Our question concerns Ca2SiO4 (I4/mmm): for which biaxial strain in the (100) plane is its static permittivity equal to 15.25, within a tolerance of 0.10? We answer it by calculation, using the unnamed code with r2SCAN+D4. In the present case, a calculation can be run at -1, 0, +1 and +2 % only.

A first calculation is made at +2 %. The result is 16.38.

Since the first run sat at the edge of the available settings and its value was too high, the remaining settings all lie on one side. Of these, 0 % is tried next and gives 14.49.

The last two runs define a straight line, which crosses the target at approximately +0.8 %. At the nearest available setting, +1 %, we obtain 15.21.

This is within the tolerance of the target, so the search ends here after three runs.